### Finding a crystal with the wanted density among crystals of space group R32

Using PBE in VASP 6.6.1, we go through 10 crystals of space group R32 one by one, looking for a density of 3.43 g/cm³ within 0.20 g/cm³. The table below lists the mean atomic mass of each candidate, which is already known.

| candidate | mean atomic mass (u) |
|---|---|
| Zr3S2 | 68 |
| PtSeS3 | 74 |
| LiF | 13 |
| As3O2 | 51 |
| MgZn2O3 | 34 |
| Cd3O | 88 |
| HfB3N | 45 |
| Hf2H3 | 72 |
| Si3Se2 | 48 |
| LiAl2O3 | 18 |

Earlier results for crystals of space group R32 show that those with a higher mean atomic mass mostly have a higher density, which helps choose where to look next. First up is Zr3S2, with a density of 5.55 g/cm³. The value lies above the target, and Si3Se2, whose mean atomic mass of 48 u is lower, is tried next. The result is 3.93 g/cm³. The linear estimate from the last two results is a mean atomic mass of about 42 u. We take HfB3N, at 45 u the nearest one left, and get 7.47 g/cm³. With HfB3N, the result went the wrong way despite the rule of thumb. The mean atomic mass is not the whole story, but we continue. Being too high, this points towards a lower mean atomic mass. The candidate LiF, with a mean atomic mass of 13 u, gives 1.80 g/cm³. Following a straight line through the two latest results, we aim for a mean atomic mass of about 22 u. That points to LiAl2O3 (18 u), which gives 3.36 g/cm³. That fits the target of 3.43 g/cm³, so this crystal is the answer.